## Finding the biaxial strain in the (0001) plane at which AlCuO2 (P6_3/mmc) reaches a chosen maximum zone-centre phonon frequency without LO shift

For AlCuO2 (P6_3/mmc), the question is what biaxial strain in the (0001) plane gives a maximum zone-centre phonon frequency without LO shift of 834 cm⁻¹, within 2 cm⁻¹. Runs at different settings were calculated in the unnamed code with r2SCAN. Calculations can only be carried out at the following settings: -1.2, 0, +1.2 and +2.4 %.

Starting at 0 %, the calculated value is 862 cm⁻¹. The result lies above the target, but with only one run it is not clear which way to move. A second run at -1.2 % gives 878 cm⁻¹. Following a straight line through the last two points, the target should be reached at about +2.1 %. At +2.4 %, the closest setting available, the result is 834 cm⁻¹. Since this lies within the tolerance, no further runs are needed.